Among 13 films that contain bismuth, we seek one with a work function of 4.15 eV within 0.05 eV. The calculations use PBEsol as implemented in VASP, one candidate at a time. The table gives the mean nearest-neighbour distance of the candidates, taken from earlier calculations.

```
candidate        crystal structure                     film  mean nearest-neighbour distance (Å)
InBi(110)              zinc blende                   11.9 Å                               2.8975
ZnInNiBi(11-20)               P3m1                    6.4 Å                               2.5365
GaNi2Bi(010)                Pmc2_1                   12.0 Å                               2.4268
Ga5Bi2Sb3(100)                   –  14 Å, Bi at the surface                               2.8215
LaBi(001)                rock salt                    9.8 Å                               3.2300
NaYBi(100)                  I4/mmm                    9.6 Å                               3.1343
Mg2Bi(010)                    Amm2                    5.3 Å                               3.0170
In3Bi2Sb(100)                    –   8 Å, Bi at the surface                               3.0670
Ba2BiSb2(001)                 Immm                   10.0 Å                               3.2942
CaBi2(001)                    Cmcm                    4.5 Å                               3.0639
BaCu2BiAs(101)                   –   8 Å, Bi at the surface                               2.6171
PbBi(110)                   P4/mmm                   12.2 Å                               3.3730
GaNiIrBi(100)               Pmn2_1                    7.8 Å                               2.4863
```

Earlier results for films that contain bismuth show that a larger mean nearest-neighbour distance mostly goes with a smaller work function. This trend guides the choice of candidates. We start with GaNi2Bi(010), which gives 4.30 eV. Since the value is above the target, we try GaNiIrBi(100), with a larger mean nearest-neighbour distance of 2.4863 Å. This gives 4.28 eV. By a linear estimate, the target corresponds to a mean nearest-neighbour distance of about 2.8731 Å. InBi(110), at 2.8975 Å, is the nearest remaining choice. It yields 4.12 eV. The target, 4.15 eV, is thus met by this crystal. In total the search took three runs.